Minimum direct gap of BaTiV2O8 (I-4m2) as a function of pressure

This entry determines the pressure at which the minimum direct gap of BaTiV2O8 (I-4m2) reaches 1.90 eV, within 0.01 eV, using LDA+U calculations in SIESTA. Relaxed structures served as input, obtained beforehand with LDA. The data cover the settings 0, 1.5, 3 and 6 GPa and no others.

Starting at 0 GPa yields 1.79 eV. Too low a value at the very first setting, which lies at one end of the range, leaves settings on one side only. Of these, 3 GPa is tried next and gives 1.85 eV. A straight line through the last two runs reaches the target at about 5.5 GPa. The nearest available setting is 6 GPa, which gives 1.90 eV. With that, the result lies within the tolerance, and the search stops after three runs.